Which of 14 crystals of space group Pm-3m comes to a longitudinal speed of sound of 3.671 km/s, within 0.200 km/s, was determined through successive PBEsol calculations in Quantum ESPRESSO, one candidate per run. For all candidates, the mean atomic mass is known beforehand, as shown below.

\begin{tabular}{lr}
\hline
candidate & mean atomic mass (u) \\
\hline
K3LiI4 & 79 \\
Sc3GaPb & 82 \\
Mg3GaN & 31 \\
Cs3RbI4 & 124 \\
K4Cl3F & 35 \\
Sc3SnC & 53 \\
Zr3HfCN3 & 63 \\
Zr3TaC4 & 63 \\
K3NaH4 & 18 \\
Ba3MgS4 & 71 \\
BaSr3O4 & 58 \\
Sr3CaSe4 & 77 \\
YPb3S4 & 105 \\
Rb3KBr4 & 77 \\
\hline
\end{tabular}

The choice was guided by earlier results for crystals of space group Pm-3m, in which a higher mean atomic mass usually accompanied a lower longitudinal speed of sound.

For BaSr3O4, the first crystal calculated, the longitudinal speed of sound is 5.426 km/s.

This is too high, so a crystal with a higher mean atomic mass is taken next: Sc3GaPb, with a mean atomic mass of 82 u. It gives 4.458 km/s.

According to a linear estimate, the target corresponds to a mean atomic mass of about 102 u. The candidate closest to this among those left is YPb3S4 (105 u), with a result of 3.652 km/s.

Its result meets the target of 3.671 km/s within the tolerance, which identifies it as the crystal sought.